Goal for SrMnO3 (P6_3/mmc): find the share of Sr replaced by Ba that gives a lattice parameter a of 5.54 Å, to within 0.01 Å. Runs are done in SevenNet at the SevenNet-l3i5 level. Runs can be done only at 0, 25, 50, 75 and 100 %.

Run 1, at 25 %, yields 5.59 Å. The value is above the target. To learn the direction, 50 % is tried next and gives 5.64 Å. The last step went the wrong way. On the other side, at 0 %, the value is 5.54 Å. This meets the target of 5.54 Å. Search ends.